**Determination of the strain along [001] under uniaxial stress yielding a specified minimum direct gap for SrCaO4 (I422)**

Calculations with PBEsol in the unnamed plane-wave code were used to find the strain along [001] under uniaxial stress at which SrCaO4 (I422) attains a minimum direct gap of 2.899 eV, within 0.020 eV. Results can be obtained at -1.5, 0, +1.5 and +3 %, and at no other settings.

At 0 %, the first calculation yielded 3.055 eV.

The result exceeds the target. Since one run cannot indicate the direction, a further run was made at -1.5 %, which yielded 3.071 eV.

The last step went in the wrong direction, so the next run was made on the other side, at +3 %. It gave 2.758 eV.

By a linear estimate, the target is reached at about +1.0 %. The run at the nearest setting, +1.5 %, yielded 2.912 eV.

As this falls within the tolerance, no further settings were examined.